Among 10 crystals of space group Pm, a crystal with a minimum optical phonon frequency of 139.02 cm⁻¹ (tolerance 3.00 cm⁻¹) is sought. Each candidate is calculated separately with PET-OMat-S in UPET.

Values of bulk modulus for all candidates are available from earlier calculations and are given in the table.

| candidate | bulk modulus (GPa) |
|---|---|
| Ti2PdPtGe4 | 116 |
| HfSn2N4 | 91 |
| Nb2W3C2N3 | 354 |
| TiTa2Nb3C6 | 292 |
| MnFe4Pd3Pt2 | 158 |
| Zr3TiAl3Sn | 101 |
| CoPd3Pt4Si8 | 163 |
| Al6As5P | 70 |
| CoNi2RuGe4 | 150 |
| Ti3Ni4Si | 162 |

In earlier results for crystals of space group Pm, crystals with a higher bulk modulus mostly also had a higher minimum optical phonon frequency, and this is used to direct the search.

Starting with Zr3TiAl3Sn, the calculation yields a minimum optical phonon frequency of 72.05 cm⁻¹.

The value is too low. Nb2W3C2N3, with its higher bulk modulus of 354 GPa, is calculated next and yields 156.29 cm⁻¹.

Assuming a linear relation between the last two points gives 302 GPa. The remaining candidate closest to this in bulk modulus is TiTa2Nb3C6 (292 GPa). Its value is 102.01 cm⁻¹.

The search ends here without a candidate. According to the rule that guided it and the values computed so far, the wanted crystal would have a bulk modulus from 292 GPa to 354 GPa, and none of the candidates not yet computed lies in that interval. Of the crystals computed, Nb2W3C2N3 came closest, at 156.29 cm⁻¹.